**Matching a target defect formation energy within a set of point defects in crystals that contain antimony**

Target: a defect formation energy of 1.070 eV, within 0.100 eV, among 15 point defects in crystals that contain antimony. Candidates are calculated one at a time with r2SCAN in VASP. For each candidate, the maximum shift of a host atom is already available from earlier calculations. Values are listed below.

```
candidate     crystal structure                                                       defect  max. shift of a host atom (Å)
Al8SbAs7                     Pm            Sb-on-As antisite (site 6 of 7), cell of 32 atoms                           0.16
InAlSb2                    P3m1                          In-on-Al antisite, cell of 36 atoms                           0.13
BiSbSe3                       –  Se vacancy (next to 3 Bi and 3 Sb), sheet, cell of 34 atoms                           0.46
YNiSb              half-Heusler                                 Sb vacancy, cell of 23 atoms                           0.16
BaPtSb                    P-6m2                                 Pt vacancy, cell of 23 atoms                           0.03
AlGa2Sb2As                 P3m1         Sb vacancy (next to 3 Al and 1 Ga), cell of 23 atoms                           0.70
Al3In3Sb4As2               P3m1                   Al vacancy (site 2 of 3), cell of 47 atoms                           0.43
Ga5InSbAs5                 P3m1            As-on-Ga antisite (site 5 of 5), cell of 36 atoms                           0.16
Sr6BiSbN2                 Fm-3m                            Kr interstitial, cell of 31 atoms                           0.61
Ba2BiSbCl2O4               Amm2                   Ba vacancy (site 1 of 2), cell of 29 atoms                           0.86
GeSb2Te4                      –                          Ge vacancy, sheet, cell of 27 atoms                           0.26
NaSbTe2                    R-3m                          Te-on-Na antisite, cell of 28 atoms                           0.10
La2MnSb4                  P-4m2                   Sb vacancy (site 2 of 3), cell of 27 atoms                           0.06
Al6SbAs5                   P3m1            As-on-Al antisite (site 4 of 6), cell of 48 atoms                           0.13
PtSb2                      Pa-3                          Sb-on-Pt antisite, cell of 24 atoms                           0.18
```

The choice relies on earlier results for point defects in crystals that contain antimony: where the maximum shift of a host atom is larger, the defect formation energy is mostly higher. Candidate 1, the Sb-on-Pt antisite in PtSb2: defect formation energy 1.595 eV. A candidate with a smaller maximum shift of a host atom should bring the value down. The next one is the In-on-Al antisite in InAlSb2, whose maximum shift of a host atom is 0.13 Å, and it gives -0.024 eV. Below target. The Sb-on-As antisite in Al8SbAs7, whose maximum shift of a host atom is larger at 0.16 Å, gives 1.017 eV. This meets the target. Result: the Sb-on-As antisite in Al8SbAs7, 1.017 eV, after three runs.